Search over biaxial strain in the (0001) plane for GaBPN (P3m1). Goal: lattice thermal conductivity at 300 K 138.0 W/(m K) ± 2.0 W/(m K). Each run uses PET-OMat-S in UPET. The available settings are limited to -3.6, -2.4, -1.2 and 0 %.

At 0 % the result is 104.1 W/(m K). The first run used the setting at one end of the range, and its value came out too low. That leaves only the settings on one side, so −2.4 % is tried next. It gives 138.7 W/(m K). This meets the target. Result: −2.4 %, 138.7 W/(m K), after two runs.